# Finding the biaxial strain in the (001) plane that gives LiHO (P4/nmm) the wanted minimum direct gap

For LiHO (P4/nmm), we look for the biaxial strain in the (001) plane at which the minimum direct gap comes to 4.197 eV, allowing 0.009 eV either way. We use LDA in SIESTA 5.4.2 for each calculation. One practical point before we go on: calculations can be done only at -2, -1, 0, +1 and +2 %.

The calculation at 0 % comes first and gives 4.155 eV. That is too low, and one run alone does not tell us which way to go, so we make a second run at +1 %. It gives 4.110 eV. A linear estimate based on the last two runs points to about −0.9 %. At −1 %, the nearest available setting, the result is 4.203 eV. Good, that lies within the tolerance of the target value. The search ends here.